Out of 13 crystals that contain sulfur, which one has a density of 2.478 g/cm³, within 0.200 g/cm³? We calculate density one candidate at a time with PET-OMat-S in UPET. The table below gives the mean atomic mass for all candidates, known in advance.

| candidate | structure | mean atomic mass (u) |
|---|---|---|
| Be2Cd3S5 | R3m | 51.6 |
| Ge2Bi2Te3S2 | Cm | 112.2 |
| Mg2TeS | P3m1 | 52.1 |
| Mg6Se5S | P3m1 | 47.7 |
| NaCu3Ru2S6 | C2/m | 50.7 |
| NaLi5S6 | Amm2 | 20.8 |
| Ce2SO2 | P-3m1 | 68.9 |
| MgCd3SeS3 | P3m1 | 67.1 |
| KVS2 | R3m | 38.5 |
| Na3NbS4 | I-43m | 36.3 |
| Hg8SeS7 | P3m1 | 119.3 |
| SnPb4Se4S | C2/m | 129.5 |
| Hg2Pb4SeS5 | P3m1 | 122.4 |

Here's a helpful pattern: among crystals that contain sulfur, the mean atomic mass and the density tend to rise together. A higher mean atomic mass mostly means a higher density. The first candidate is Mg6Se5S, which gives 3.017 g/cm³. The value being too high, the search turns to Na3NbS4, which has a lower mean atomic mass (36.3 u). Its calculated value is 2.571 g/cm³. This one meets the target of 2.478 g/cm³ within the tolerance, which makes it the crystal we were after.